# Sifting through crystals of space group P6_3/mmc in pursuit of a given effective electron mass

Among 8 crystals of space group P6_3/mmc, is there one whose effective electron mass comes to 0.26 mₑ, within 0.01 mₑ? The effective electron mass of each candidate is worked out in turn, using PBE+D3(BJ) in CP2K 2026.2. The crystal structures had already been relaxed with PBEsol before these calculations were made. The table that follows sets out the minimum direct gap for each candidate, taken from earlier calculations.

| candidate | minimum direct gap (eV) |
|---|---|
| Li3N | 2.196 |
| Li3As | 1.974 |
| Li3P | 2.183 |
| Zn2GaInO5 | 1.266 |
| GeO2 | 2.849 |
| Li3Sb | 1.927 |
| SnO2 | 1.600 |
| SiO2 | 5.401 |

Among crystals of space group P6_3/mmc, a larger minimum direct gap has usually gone hand in hand with a larger effective electron mass. That pattern steers the search.

1. For GeO2, the first crystal calculated, the effective electron mass is 0.33 mₑ.
2. Too high, so we turn to a smaller minimum direct gap, choosing Li3P (2.183 eV), which gives 0.28 mₑ.
3. A straight line through the last two points suggests a minimum direct gap near 1.917 eV. Of those left, Li3Sb (1.927 eV) comes closest, and yields 0.26 mₑ.

This is the crystal being sought, so the search ends here.